The target is a minimum direct gap of 4.08 eV for AlN (wurtzite), with a tolerance of 0.01 eV. The setting varied is the strain along [11-20] under uniaxial stress. Each run uses PBE+D2 in ABINIT. The crystal structures were relaxed beforehand with PBEsol. Runs were possible only at the settings -0.75, 0, +0.75 and +1.5 %.

The first run, at -0.75 %, gives 4.24 eV. Since the first setting lies at one end of the range, a result that is too high leaves only one side open. The search moves to 0 %. This run gives 4.18 eV. By a linear estimate, the target lies at roughly +1.25 %. The run is made at +1.5 %, the nearest available setting. It returns 4.07 eV. This is close enough to the target value of 4.08 eV. The search therefore ends.

Each run mentioned so far appears in the table below. Rows follow the order in which the runs were made.

```json
[
  {"strain (%)": -0.75, "minimum direct gap (eV)": 4.24},
  {"strain (%)": 0, "minimum direct gap (eV)": 4.18},
  {"strain (%)": 1.5, "minimum direct gap (eV)": 4.07}
]
```